## Matching a prescribed ionisation energy within films with (110) faces

Which of 11 films with (110) faces has an ionisation energy of 4.867 eV, to within 0.090 eV? The ionisation energy is obtained candidate by candidate from HSE06 calculations in VASP. The calculations start from structures that had already been relaxed with r2SCAN. The band gap of every candidate is known from earlier calculations and is given in the following table.

| candidate | crystal structure | film | band gap (eV) |
|---|---|---|---|
| InSb(110) | zinc blende | 13.8 Å | 1.098 |
| MgZnO2(110) | P4/mmm | 17.0 Å | 2.978 |
| CuInS2(110) | I-42d | 5.8 Å | 1.954 |
| ZnO(110) | rock salt | 15.1 Å | 1.677 |
| YPtSb(110) | half-Heusler | 13.8 Å | 0.202 |
| AlAs(110) | zinc blende | 4.0 Å | 2.747 |
| Mg2C(110) | antifluorite | 15.3 Å | 1.316 |
| CuPN2(110) | I-42d | 9.3 Å | 2.996 |
| SnSiO4(110) | C222_1 | 15.4 Å | 4.409 |
| PbSe(110) | rock salt | 13.2 Å | 1.515 |
| GaSb(110) | zinc blende | 8.8 Å | 1.196 |

The choice of candidates rests on a trend seen in earlier results for films with (110) faces, where a larger band gap mostly comes with a higher ionisation energy. For the first candidate, ZnO(110), the calculation gives 6.179 eV. Since the result is too high, InSb(110) is chosen next for its smaller band gap (1.098 eV). Its calculation yields 4.891 eV. This crystal thus meets the target of 4.867 eV within the tolerance and ends the search after two runs.